For VInSe4 (Pmn2_1), the biaxial strain in the (001) plane is varied until the volume per atom reaches 21.77 Å³, within 0.04 Å³. Each value comes from PBE+D3(BJ) in GPAW 26.7.0. The calculations can be run at -1.6, -0.8, 0, +0.8 and +1.6 % and at no other settings.

A first run at 0 % yields 21.97 Å³. The current result is too high, and stretching a crystal usually gives it more volume. The search therefore moves to -1.6 % and obtains 21.60 Å³. A straight line through the two latest runs hits the target near -0.86 %, so the next run is at -0.8 %. It gives 21.78 Å³. That is close enough to the target of 21.77 Å³, and no further runs are needed.